For EuGaRu2As (I4mm), the volume per atom is to reach 18.88 Å³, within 0.02 Å³. The biaxial strain in the (001) plane needed for this is found with MACE-MPA-0 calculations in MACE. Runs are available only at -0.75, 0, +0.75 and +1.5 %.

A first run is made at +0.75 %. The result is 19.19 Å³.

The next run uses 0 % and gives 19.04 Å³. This choice follows from the last result, which was too high, and from the fact that stretching a crystal usually gives it more volume.

A linear estimate from the last two runs puts the target near -0.80 %. The closest available setting is -0.75 %, which gives 18.89 Å³.

This meets the target of 18.88 Å³ within the tolerance. The search is complete.

The table below lists all runs in the order in which they were made.

| strain (%) | volume per atom (Å³) |
|---|---|
| 0.75 | 19.19 |
| 0 | 19.04 |
| -0.75 | 18.89 |